## Search among crystals that contain calcium for a set band gap

Goal: among 12 crystals that contain calcium, find one with a band gap of 3.56 eV (tolerance 0.10 eV). Each candidate is calculated separately in Elk 10.4.9 at the AM05 level. The crystal structures were relaxed beforehand with r2SCAN.

For each candidate the table gives the mean atomic mass, which is known beforehand.

| candidate | structure | mean atomic mass (u) |
|---|---|---|
| Ca2MgTe3 | P-3m1 | 81.21 |
| Ca2SeS | P4/mmm | 47.80 |
| Ca2MgS3 | P-3m1 | 33.44 |
| CaTiSO2 | P4/mmm | 30.40 |
| Ca2MgSe3 | P-3m1 | 56.90 |
| CaH2 | rutile | 14.03 |
| CaSn3 | Cu3Au type | 99.05 |
| CaCdO2 | P4/mmm | 46.12 |
| CaGa2 | P6/mmm | 59.84 |
| CaO | rock salt | 28.04 |
| Ca6SiGeN2 | Fm-3m | 36.92 |
| Ca6SiBiN2 | Fm-3m | 50.55 |

Choice of candidate uses a trend from earlier results: among crystals that contain calcium, those with a higher mean atomic mass mostly have a smaller band gap. Run 1 is Ca2MgTe3. Result: 1.63 eV. The result is below target. Next comes CaCdO2, whose mean atomic mass is lower at 46.12 u, and it gives 0.42 eV. The rule of thumb fails for CaCdO2: its result lies further off. The mean atomic mass is only a rough guide. To bring the value up, CaO is chosen (mean atomic mass 28.04 u, lower). Result: 3.60 eV. This is the crystal that was looked for, so the search stops here.